Among 9 crystals of four elements, we seek one with a density of 8.2 g/cm³, allowing a deviation of 0.2 g/cm³. Each candidate is calculated separately with PET-OMat-S, using UPET.

The known mean atomic masses of the candidates are given in the table that follows.

| candidate | structure | mean atomic mass (u) |
|---|---|---|
| AlGaIn2N4 | Ama2 | 48 |
| Zr2HfCN2 | I4/mmm | 67 |
| AlCoCuIr | F-43m | 85 |
| CoCuSnBi | P3m1 | 113 |
| Sr2NbGaO6 | P4/mmm | 43 |
| CsRbTl2Cl6 | F-43m | 84 |
| TiCrPb2O6 | P4/mmm | 61 |
| AlInBN3 | P3m1 | 32 |
| Mg2Si2As3P | C2 | 45 |

The choice of candidates followed a trend seen in earlier results for crystals of four elements, where a higher mean atomic mass mostly comes with a higher density. The search starts with Zr2HfCN2, whose density comes out at 9.0 g/cm³. Being above the target, this calls for a lower mean atomic mass. The next candidate is therefore TiCrPb2O6, whose mean atomic mass of 61 u leads to 8.3 g/cm³. This crystal is therefore the one the search was looking for, found after two runs.